This brief searches 13 crystals of two elements for one whose bulk modulus is 54.1 GPa, to within 9.0 GPa. Each candidate is calculated in turn with r2SCAN, using the unnamed plane-wave code.

Below, the volume per atom of each candidate is given as found in earlier calculations.

```
candidate   structure  volume per atom (Å³)
Ge5Sn3          P-43m                  27.3
AlSe        rock salt                  20.1
Ta2Nb       CdI2 type                  18.0
NiSi        CsCl type                  11.0
PtPb        NiAs type                  22.3
NbZn3      Cu3Au type                  14.8
SiO2            I-42d                  14.9
GeC7            P-43m                   7.1
NbRh3      Cu3Au type                  14.4
CuIr           P4/mmm                  13.1
TiO2           rutile                  10.4
Ti3Ru2         I4/mmm                  14.8
WO3            P4/nmm                  13.9
```

Among crystals of two elements, a larger volume per atom mostly goes with a lower bulk modulus, according to earlier results. The search uses this to choose the next candidate.

For TiO2, the first candidate, the calculated bulk modulus is 234.7 GPa. This is too high, so a crystal with a larger volume per atom is tried next: AlSe, whose volume per atom is 20.1 Å³. It gives 68.6 GPa. A linear estimate based on the last two results points to a volume per atom of about 20.9 Å³, and PtPb, the nearest remaining candidate at 22.3 Å³, yields 108.5 GPa. For PtPb, the result moved away from the target. This shows that the volume per atom is not the whole story. The search goes on from here. To bring the value down, the search moves to a larger volume per atom. With 27.3 Å³, Ge5Sn3 is chosen, and it gives 57.4 GPa. With this result, the search has found its crystal after four runs.